## Finding the biaxial strain in the (001) plane that gives Cu2GeSe3 (Imm2) a chosen mean nearest-neighbour distance

At what biaxial strain in the (001) plane does the mean nearest-neighbour distance of Cu2GeSe3 (Imm2) come to 2.3828 Å, give or take 0.0005 Å? This search answers the question with r2SCAN calculations run in VASP. Runs are available at -0.5, 0, +0.5 and +1 % and at no other settings.

The search opens with a run at +0.5 %, which gives 2.3894 Å. The value obtained so far is too high. Since stretching a crystal usually moves its atoms apart, the next run uses 0 %, which gives 2.3861 Å. A straight line through the last two runs reaches the target at about -0.50 %. The nearest available setting is -0.5 %, which gives 2.3831 Å. With this result inside the tolerance, we stop after three runs.

Each of the runs above appears in the table below, in the order it was made.

| strain (%) | mean nearest-neighbour distance (Å) |
|---|---|
| 0.5 | 2.3894 |
| 0 | 2.3861 |
| -0.5 | 2.3831 |